### Finding the biaxial strain in the (0001) plane that gives MoTeSe (P-6m2) a chosen minimum direct gap

In this example we want to find the biaxial strain in the (0001) plane at which the minimum direct gap of MoTeSe (P-6m2) comes to 0.601 eV, within 0.020 eV. We answer this with calculations using LDA in FLEUR. Before these calculations, the crystal structures had already been relaxed with a different method, rev-vdW-DF2. Only -2, -1, 0, +1 and +2 % are available as settings for the runs, and any answer must be chosen from among them.

We begin with a first run at +1 %, which gives 0.511 eV. The value is below the target. Since one run does not show the direction, we try 0 % next and get 0.607 eV. The result lies within the tolerance, which means the search is finished. Reaching 0.601 eV took two runs. Interpolating between the calculated points, we estimate that the value would be exactly 0.601 eV at roughly +0.06 %.